Using r2SCAN in VASP, we look for the pressure that brings the density of TiTa5Ru6 (P2/m) to 13.86 g/cm³, within 0.03 g/cm³. We treat the settings as a discrete list: 0, 3, 6 and 12 GPa. A run at any value outside this list is not possible.

We start with 3 GPa and obtain 14.02 g/cm³. The value so far is too high. Since pressure raises the density, we move to 0 GPa, which gives 13.87 g/cm³. That value lies close enough to the target, 13.86 g/cm³, and we stop after two runs.